## Reaching a set strain normal to the plane in Mg3BiSb (P3m1) by adjusting the biaxial strain in the (0001) plane

This section searches for the biaxial strain in the (0001) plane at which Mg3BiSb (P3m1) has a strain normal to the plane of 0.758 %, within 0.080 %. The runs use r2SCAN in the unnamed plane-wave code. At present, the runs are limited to -1.6, -0.8, +0.8 and +1.6 %.

At +1.6 %, the starting run gives -0.810 %. It is known that a crystal that is stretched in a plane usually gets thinner across it. With the current value too low, the next setting is -0.8 %, and it gives 0.402 %. By a linear estimate from the last two runs, the target lies at about -1.50 %. Running at -1.6 %, the nearest available setting, gives 0.803 %. With the target of 0.758 % met within the tolerance, the search ends.